Finding the biaxial strain in the (001) plane that gives HfO2 (P2_1/c) a chosen effective electron mass

The question is this. At which biaxial strain in the (001) plane does the effective electron mass of HfO2 (P2_1/c) reach 1.354 mₑ, within 0.005 mₑ? We answer it with calculations using r2SCAN+rVV10 in VASP 6.6.1. These results rest on structures relaxed with r2SCAN, which is another method than the one used here. The available settings are limited to -1.2, 0, +1.2 and +2.4 %. Other settings cannot be computed.

At 0 %, the starting point, the value comes out as 1.365 mₑ. That is too high. One run does not show which way to go, so a second run follows at −1.2 %. It gives 1.353 mₑ. This is within the tolerance of the target, so the search ends after two runs. For exactly 1.354 mₑ, interpolation between the runs suggests a setting of about −1.10 %.